Which of the crystals that contain iron had the volume per atom we wanted

We had 10 crystals that contain iron and wanted one with a volume per atom of 11.74 Å³, give or take 0.02 Å³. Each candidate took its own MEAM calculation in LAMMPS, one after the other.

The mean atomic mass of every candidate was already known and was listed as follows.

| candidate | mean atomic mass (u) |
|---|---|
| FeNi (CsCl type) | 57.3 |
| Mn2FeCo (P4mm) | 56.2 |
| MnFe6 (C2/m) | 55.7 |
| FeCo8 (I4/mmm) | 58.6 |
| CrFe2CoNi8 (P4/mmm) | 57.7 |
| MnFe7 (P2/m) | 55.7 |
| MnFe3Ni4 (I4/mmm) | 57.2 |
| Mn2FeCo5 (I4/mmm) | 57.5 |
| FeCo (C2/m) | 57.4 |
| FeCo2Ni2 (C2/m) | 58.2 |

The choice was guided by earlier results for crystals that contain iron, where those with a higher mean atomic mass mostly had a smaller volume per atom.

The search began with Mn2FeCo5, at 11.35 Å³. It was too low, so we went for a crystal with a lower mean atomic mass. That was Mn2FeCo, at 56.2 u, and it came out at 11.81 Å³. The value was too high. Next came MnFe3Ni4, a crystal with a higher mean atomic mass (57.2 u), and it gave 11.55 Å³. Here is how this one ended. We were aiming for 11.74 Å³, and by then the results and the search rule had narrowed the mean atomic mass to the range from 56.2 u to 57.2 u. None of the candidates still untried fell inside it, so the search stopped. The closest value came from Mn2FeCo, with 11.81 Å³.